## Crystals of space group P-6m2 that contain tungsten with a target Debye temperature: a computational search

A crystal with a Debye temperature of 329.20 K within 8.00 K is sought among 9 crystals of space group P-6m2 that contain tungsten. The calculations, performed one candidate at a time, employ PET-OMat-S in UPET.

Previously calculated values of the mean nearest-neighbour distance are available for all candidates and are reported in the table that follows.

```
candidate,mean nearest-neighbour distance (Å)
TaW2Mo2C5,2.20
WMo3N4,2.17
WMoN2,2.18
WN2,1.65
VW2N3,2.15
Al3Ru3W2,2.69
NbW2CN2,2.20
Co4WMo,2.45
TaCo6W,2.50
```

Within crystals of space group P-6m2 that contain tungsten, a larger mean nearest-neighbour distance has mostly been found together with a lower Debye temperature in previous results, and this observation informs which candidate is examined next.

1. For the first candidate, TaW2Mo2C5, the calculation yields 633.83 K.
2. The value lies above the target. The next candidate, Al3Ru3W2, has a larger mean nearest-neighbour distance of 2.69 Å and gives 329.51 K.

Accordingly, this is the crystal in question, and the search ends here.